Among 9 single layers, we are looking for one whose ionisation energy is 6.663 eV, to within 0.030 eV. Each candidate is calculated in turn with HSE06 in VASP 6.6.1. The structures used here come from an earlier relaxation with rVV10.

Here are the values of band gap for the candidates, known from earlier calculations.

```
candidate	band gap (eV)
SnS	2.2
GeS	2.4
Bi4Se3S3	1.7
GeSnBi4Te8	1.1
Sb4Se3S3	1.4
BN	5.7
HfIn2Se3	1.0
BAs	1.2
WTe2	1.5
```

For single layers, earlier results point to a simple trend: the band gap and the ionisation energy tend to rise together, so a larger band gap mostly means a higher ionisation energy. That trend guides our choice.

Starting with Bi4Se3S3, we find an ionisation energy of 5.838 eV. Too low. The next candidate should have a larger band gap, so we pick GeS, with 2.4 eV, and get 5.456 eV. GeS did not behave as the rule of thumb suggested: its result moved away from the target. So the band gap is not the whole story, and we keep searching. We are too low, which points to a crystal with a larger band gap. With 5.7 eV, BN fits, and it gives 6.655 eV. This is the crystal we were looking for.